Search for a specific bulk modulus among crystals that contain tellurium

To find a bulk modulus of 27 GPa, within 1 GPa, among 11 crystals that contain tellurium, I ran PET-OMAD-S calculations in UPET 0.3.1 for one candidate after another.

Earlier calculations provide the volume per atom for every candidate, as shown in the following table.

| candidate | volume per atom (Å³) |
|---|---|
| MgZn5Te6 (Pmm2) | 28.84 |
| Mg5CdTe3Se2S (Cm) | 29.19 |
| CaMgTe2 (P3m1) | 38.06 |
| Zn4TeSe2S (C2/m) | 18.96 |
| AuSbTeSe (R3m) | 24.22 |
| Cd3Te2S (I-4m2) | 30.80 |
| Zn3CdTeS3 (P3m1) | 22.68 |
| GaCuTe2 (I-42d) | 26.92 |
| Pd4Te5Se3 (R3) | 22.10 |
| La4Te3S (Pm-3m) | 30.51 |
| PdPtTe2 (R3m) | 22.17 |

For crystals that contain tellurium, previous results indicate that the volume per atom and the bulk modulus tend to move in opposite directions: where the volume per atom is larger, the bulk modulus is mostly lower. This informs the order of candidates.

The first candidate is Zn4TeSe2S, with a calculated bulk modulus of 68 GPa. The value is too high. Moving to a larger volume per atom, the next candidate was Cd3Te2S, with 30.80 Å³, and it gave 45 GPa. Since the result is above the target, I chose a crystal with a larger volume per atom, namely CaMgTe2 (38.06 Å³), which gave 27 GPa. This crystal is accordingly the one that was being looked for, and no further candidates need to be examined.